## Screening crystals of space group Cm for a target mean nearest-neighbour distance

This entry searches 10 crystals of space group Cm for a mean nearest-neighbour distance of 1.958 Å within 0.030 Å, calculating one candidate at a time by MACE-MPA-0 in MACE 0.3.16. I list the candidates with their mean atomic mass, which is known in advance.

```
candidate,mean atomic mass (u)
Y3ScO6,40.77
Zn2InAgSe4,83.67
Al3Ga3PN5,32.59
Mg2ZnCd5O8,50.25
Mg2ZnCd3Te2Se4,85.19
ScAlGa2In2N6,43.76
In6Sb3As2P,102.92
Ga8SbAsP6,58.77
Ge7SnC4,56.26
BiSbTe2Se,132.98
```

I choose candidates with the help of earlier results for crystals of space group Cm: in these, the mean atomic mass and the mean nearest-neighbour distance mostly rise together, so a higher mean atomic mass points to a larger mean nearest-neighbour distance.

Zn2InAgSe4 comes first and gives 2.524 Å.

To bring the value down I take Al3Ga3PN5, whose mean atomic mass of 32.59 u is lower. It yields 1.961 Å.

This is the crystal I was looking for.